One candidate at a time, the volume per atom of 12 crystals that contain oxygen is calculated with SevenNet-l3i5+D3(BJ) in SevenNet 0.13.0 until one lies within 0.200 Å³ of 10.755 Å³.

Known in advance, the mean atomic mass of the candidates is shown below.

```json
[
  {"candidate": "ZnSnO2", "structure": "Pmm2", "mean atomic mass (u)": 54},
  {"candidate": "Nb2Mo2O11", "structure": "R-3m", "mean atomic mass (u)": 37},
  {"candidate": "BaTiSnPbO6", "structure": "P4/nmm", "mean atomic mass (u)": 61},
  {"candidate": "Mg3ZnSi2Ge2O12", "structure": "P1", "mean atomic mass (u)": 27},
  {"candidate": "CaTiO3", "structure": "P4mm", "mean atomic mass (u)": 27},
  {"candidate": "ZrHfSiGeO8", "structure": "Pm", "mean atomic mass (u)": 42},
  {"candidate": "YScO3", "structure": "P3m1", "mean atomic mass (u)": 36},
  {"candidate": "NaLaHf2O6", "structure": "I-42m", "mean atomic mass (u)": 61},
  {"candidate": "TaPO5", "structure": "P4/nmm", "mean atomic mass (u)": 42},
  {"candidate": "LuY2ScO6", "structure": "I-42m", "mean atomic mass (u)": 49},
  {"candidate": "MgSc2PbO6", "structure": "Imm2", "mean atomic mass (u)": 42},
  {"candidate": "Ta2O5", "structure": "Pmmn", "mean atomic mass (u)": 63}
]
```

Among crystals that contain oxygen, a higher mean atomic mass has mostly gone with a larger volume per atom in earlier results. The choice of candidates follows this trend.

The search opens with TaPO5, which gives 12.038 Å³. Since the result is above the target, the next candidate has a lower mean atomic mass. The choice is YScO3 (36 u), which gives 12.370 Å³. Against the rule of thumb, YScO3 takes the result further from the target. The mean atomic mass alone does not decide, and the search goes on. With the result too high, Mg3ZnSi2Ge2O12 is chosen for its lower mean atomic mass of 27 u. It yields 10.682 Å³. That value lies close enough to 10.755 Å³, and this crystal ends the search after three runs.